Which of these 10 crystals that contain indium has a maximum zone-centre phonon frequency without LO shift of 398 cm⁻¹, to within 20 cm⁻¹? We work through them one at a time with PET-OMAD-S in UPET. For each candidate, the mean nearest-neighbour distance is known from earlier calculations and is given in the following table.

| candidate | mean nearest-neighbour distance (Å) |
|---|---|
| Al3In2As2P3 (R3m) | 2.412 |
| AlInSe3 (R-3) | 2.568 |
| Al2Ga2InAs5 (Cm) | 2.471 |
| In4Sb3As (Amm2) | 2.734 |
| YAlIn2N4 (Pm) | 2.040 |
| InCuSn2 (P-6m2) | 2.866 |
| GaInSb2 (Cm) | 2.694 |
| Y2ScInN4 (R-3m) | 2.339 |
| ScGa4InN6 (Cm) | 1.972 |
| YSc6InN8 (C2/m) | 2.229 |

To pick candidates we lean on earlier results for crystals that contain indium: those with a larger mean nearest-neighbour distance mostly have a lower maximum zone-centre phonon frequency without LO shift. Our first calculation is for GaInSb2: 205 cm⁻¹. To bring the value up we choose a smaller mean nearest-neighbour distance: Al3In2As2P3 has 2.412 Å and gives 435 cm⁻¹. The linear estimate says a mean nearest-neighbour distance of about 2.457 Å. We pick Al2Ga2InAs5, whose mean nearest-neighbour distance of 2.471 Å is the closest available, and obtain 351 cm⁻¹. No crystal was found in this search. The rule we followed, read together with the values calculated so far, puts the mean nearest-neighbour distance of the wanted crystal between 2.412 Å and 2.471 Å. We have no untried candidate in that interval, so the search stops. Of everything computed, Al3In2As2P3 came nearest, with 435 cm⁻¹.